The aim is to find the pressure at which the band gap of SrCaHf2O6 (P4/mmm) reaches 3.768 eV, within 0.004 eV. Calculations with PBEsol in ABINIT answer this. The calculations are available only at the following settings: 0, 2.5, 5 and 10 GPa.

The initial setting is 0 GPa. It gives 3.723 eV.
The first run was made at an extreme setting. Its result was too low. This left only the settings on one side as candidates. The next choice was 2.5 GPa, which gave 3.747 eV.
A straight line through the last two runs reaches the target at about 4.7 GPa. The nearest available setting is 5 GPa, which gives 3.767 eV.
The result meets the target of 3.768 eV within the tolerance. No further run is needed, and the search ends after three runs.